Which biaxial strain in the (0001) plane gives CdPb3S4 (R-3m) a mean nearest-neighbour distance of 2.9257 Å, within 0.0010 Å? Runs with SevenNet-0 in SevenNet 0.13.0 are used to find it. Runs are available only at 0, +1, +2 and +3 %.

Starting at 0 %, the calculation gives 2.9168 Å. So far the result is too low. Because stretching a crystal usually moves its atoms apart, the search moved to +2 %. That run gave 2.9351 Å. A straight line through the last two results meets the target near +1.0 %. The run at +1 % gives 2.9258 Å. The search finished after three runs. The last result is within the tolerance.